# Screening crystals that contain boron by elastic constant C13

Target: an elastic constant C13 of 168.57 GPa, within 6.00 GPa, among 12 crystals that contain boron. Candidates were calculated one by one with PET-OMAD-S in UPET 0.3.1.

From earlier calculations, the candidates have the following formation energies:

| candidate | structure | formation energy (eV/atom) |
|---|---|---|
| AlBN2 | P-4m2 | -1.09 |
| InGeB | P6_3/mmc | 0.42 |
| GaBN2 | P-4m2 | -0.67 |
| CuBSe2 | P3m1 | 0.07 |
| InBN2 | P-4m2 | -0.10 |
| ScBN2 | P4/mmm | -0.11 |
| InBP2 | R3m | 0.12 |
| GaCuBTe4 | I-4 | 0.02 |
| In2BP3 | I-4m2 | 0.04 |
| AlB2N3 | P3m1 | -1.08 |
| GaBP2 | R3m | -0.18 |
| B2Te5 | I4/m | 0.24 |

Going by earlier results for crystals that contain boron, candidates with a higher formation energy should mostly have a lower elastic constant C13, so the choice is made on that basis.

We began with InBN2, which gives 146.33 GPa. The value is too low, so the next candidate, ScBN2, has a lower formation energy (-0.11 eV/atom). It yields 140.09 GPa. The rule of thumb fails for ScBN2, whose result moved away from the target. Clearly the formation energy is not the whole story, and the search continues. Since the value falls short, we chose GaBP2, with a lower formation energy of -0.18 eV/atom, and obtained 56.99 GPa. For GaBP2 the value went the wrong way despite the rule of thumb, which shows that the formation energy does not decide everything. We carried on. Since the value falls short, we chose AlBN2, with a lower formation energy of -1.09 eV/atom, and obtained 169.80 GPa. This meets the target of 168.57 GPa, so it is the crystal in question.